The question is which of 14 films that contain sodium reaches an ionisation energy of 2.3 eV, within 0.1 eV. I compute the candidates one by one with PBE in SIESTA. From earlier calculations, I already have the band gap for every candidate:

```
candidate          crystal structure                     film  band gap (eV)
NaYO2(11-20)                    R-3m                    3.4 Å          3.013
Na2Te(110)                         –   8 Å, Na at the surface          1.993
NaSbSeS(11-20)                   R3m                    6.1 Å          0.732
Na3Li3Bi2(11-20)               P-6m2                   10.4 Å          0.446
Na2Se(110)              antifluorite                   19.4 Å          1.956
NaS(10-10)                     P-62m                    4.4 Å          1.146
Na2MgSn(10-10)              P6_3/mmc                    4.3 Å          0.266
NaAgSe(110)                        –  10 Å, Ag at the surface          0.727
Na2Nb2SeO5(10-11)                  –   9 Å, Se at the surface          2.415
Na2Nb2SO5(10-11)                   –    9 Å, S at the surface          2.745
NaBr(110)                  rock salt                    6.4 Å          3.492
Na2HgO2(110)                  I4/mmm                    4.9 Å          1.924
Na4IrO4(001)                    I4/m                    4.8 Å          0.763
Na4SnS4(001)                 P-42_1c                    3.5 Å          2.172
```

I chose candidates with this in mind: among films that contain sodium, earlier results show that the ionisation energy is mostly higher where the band gap is larger. I start with NaBr(110), whose ionisation energy comes out at 5.4 eV. Since the value is above the target, I choose NaSbSeS(11-20), whose band gap is smaller at 0.732 eV. Its result is 4.7 eV. Too high, so next comes Na2MgSn(10-10) with a smaller band gap of 0.266 eV, giving 2.3 eV. This crystal meets the target of 2.3 eV, which ends the search.